# Selecting from crystals that contain zinc by effective electron mass

We search 8 crystals that contain zinc for one with an effective electron mass of 0.079 mₑ to within 0.010 mₑ, running PW91 calculations in FLEUR MaX-R8.1 one candidate at a time. We took structures that had already been relaxed with PBE.

For each candidate, the band gap is known from earlier calculations and appears below.

```
candidate                  band gap (eV)
RbKZn2F6 (Fm-3m)                    3.72
ZnBe3TeSe2S (Cm)                    1.76
RbZnF3 (cubic perovskite)           3.71
ZnTe (wurtzite)                     1.06
ZnPbTeSe (R3m)                      0.33
MgZn3Se4 (P-43m)                    1.39
Zn3HgS4 (P3m1)                      0.77
Mg3ZnSe4 (P-43m)                    2.06
```

We let earlier results for crystals that contain zinc guide the choice. In those, the ones with a larger band gap mostly have a larger effective electron mass.

1. Our first calculation is for Mg3ZnSe4, and it gives an effective electron mass of 0.168 mₑ.
2. We need to come down, so we try a smaller band gap: ZnTe at 1.06 eV, which gives 0.078 mₑ.

This is close enough, so the search ends with this crystal after two runs.